### Strain along [001] under uniaxial stress as a handle on the volume per atom of Ga2HgSe4 (I-4)

The goal is to find the strain along [001] under uniaxial stress at which the volume per atom for Ga2HgSe4 (I-4) comes to 26.25 Å³, within 0.01 Å³. I ran r2SCAN calculations in VASP 6.6.1 at several settings. For reference, the setup only allows runs at 0, +1, +2 and +3 %.

First run: +1 %, giving 26.21 Å³. The value so far is too low. Since stretching a crystal usually gives it more volume, the next setting to try is +3 %, which gave 26.33 Å³.

The linear estimate from the last two runs is about +1.7 %. I used the nearest available setting, +2 %, and got 26.27 Å³. The target of 26.25 Å³ falls between the results for +1 % and +2 %, two neighbouring settings, yet neither one is close enough. +2 % comes nearest at 26.27 Å³. Interpolating linearly between them puts the target at roughly +1.7 %.